We determine, with PBEsol in VASP, the strain along [11-20] under uniaxial stress at which GaSb (wurtzite) attains a volume per atom of 28.85 Å³ to within 0.04 Å³. Calculations are available only at -2.4, -1.2, 0, +1.2 and +2.4 %.

Starting at 0 % gives 28.51 Å³.

With the value too low, the next step follows from physics: stretching a crystal usually gives it more volume. Hence +1.2 %, giving 28.70 Å³.

A linear estimate from the last two runs points to about +2.1 %. We run the nearest setting, +2.4 %, and obtain 28.87 Å³.

This is within tolerance, and the search ends.